Using r2SCAN in the unnamed code, I searched for the strain along [0001] under uniaxial stress at which BN (wurtzite) has a minimum optical phonon frequency of 480 cm⁻¹, within 1 cm⁻¹. Calculations are possible at -3, -1.5, 0, +1.5 and +3 % only, and at no other setting.

I started at -1.5 %, which gives 489 cm⁻¹. This is above the target. To learn which way to go, I made a second run at -3 % and obtained 490 cm⁻¹. The last step went the wrong way, so I ran +1.5 %, on the other side. It gives 484 cm⁻¹. A straight line through the two latest runs points to about +4.5 %. The nearest available setting is +3 %, where I obtained 480 cm⁻¹. With this result the search is finished, after four runs in total.